## Finding a target maximum atomic spin moment within crystals that contain nickel

Here 14 crystals that contain nickel are searched for a maximum atomic spin moment of 3.43 μB, within 0.09 μB. vdW-DF-cx runs in SIESTA 5.4.2 take them one after another. The crystal structures were relaxed beforehand with PBEsol.

Known from earlier calculations, the density of states near the Fermi level values of the candidates are as follows.

```
candidate          DOS within 0.2 eV of the Fermi level (states/eV per atom)
Co2NiCu (Imm2)                                                          1.10
MnFeCo2Ni4 (Pmm2)                                                       1.02
FeNiB (Ima2)                                                            0.79
Ni2Pt (P2/m)                                                            1.62
Ni5Pd (P2/m)                                                            1.65
Co4Ni (Immm)                                                            1.10
MnFeCoNi (Pmm2)                                                         1.22
Li2FeNiO4 (I-4m2)                                                       0.61
Co2NiRh (P3m1)                                                          1.18
FeCoNiPd (Pmm2)                                                         1.04
MgMn2GaNi4 (R-3m)                                                       0.71
Fe2NiRu2 (I4mm)                                                         1.26
Fe2NiPt (R-3m)                                                          0.88
TiFeCoNi (Pmm2)                                                         0.93
```

Earlier results for crystals that contain nickel show that a higher density of states near the Fermi level mostly goes with a smaller maximum atomic spin moment. This guides the choice.

A first run on MnFeCoNi returns a maximum atomic spin moment of 2.17 μB.

Too low. A crystal with a lower density of states near the Fermi level comes next: MgMn2GaNi4, at 0.71 states/eV per atom. It gives 3.38 μB.

With this result, the crystal sought is identified.